Finding the biaxial strain in the (0001) plane at which Al5InN6 (P3m1) reaches a target mean nearest-neighbour distance

At what biaxial strain in the (0001) plane is the mean nearest-neighbour distance of Al5InN6 (P3m1) 1.904 Å, to within 0.001 Å? We find out with PBEsol calculations in VASP. Runs are possible only at -3, -2, -1 and 0 %.

At 0 %, the first result is 1.907 Å. With the value too high, the search turns to -2 %, because stretching a crystal usually moves its atoms apart. The run gives 1.900 Å.

By a straight line through the two latest runs, the target falls at about -0.9 %. The closest setting, -1 %, yields 1.904 Å. With this result inside the tolerance, the search ends. It takes three runs in all.